## A worked search through crystals of space group P-6m2 that contain tin for a given elastic constant C33

The question is which of 13 crystals of space group P-6m2 that contain tin has an elastic constant C33 of 121 GPa, within 10 GPa. It is answered by calculating the elastic constant C33 of the candidates one by one, with PET-OMAD-S in UPET. The table below gives the volume per atom for each candidate, as obtained in earlier calculations.

| candidate | volume per atom (Å³) |
|---|---|
| Sc2CuSnN4 | 13.09 |
| PdPtSnBi | 21.10 |
| CuSn4As3 | 22.77 |
| SiSn | 26.88 |
| La2Cu2SnPb | 24.10 |
| Ti6ZnSn | 16.56 |
| Pt2SnBi | 21.30 |
| V6GeSn | 14.06 |
| Ti4ZnSnN2 | 13.33 |
| Ta6AlSnC4 | 13.45 |
| Cd3Sn3B2C2 | 17.49 |
| Sn2SbCl | 29.44 |
| InAg3Au3Sn | 18.07 |

Among crystals of space group P-6m2 that contain tin, a larger volume per atom has mostly been found together with a lower elastic constant C33 in earlier results. The search is guided by this rule.

1. The calculation is first made for Ta6AlSnC4, giving 311 GPa.
2. A larger volume per atom should bring the value down, so SiSn is chosen, with 26.88 Å³. Its result is 119 GPa.

With this crystal the target is reached, so no further candidates need to be calculated.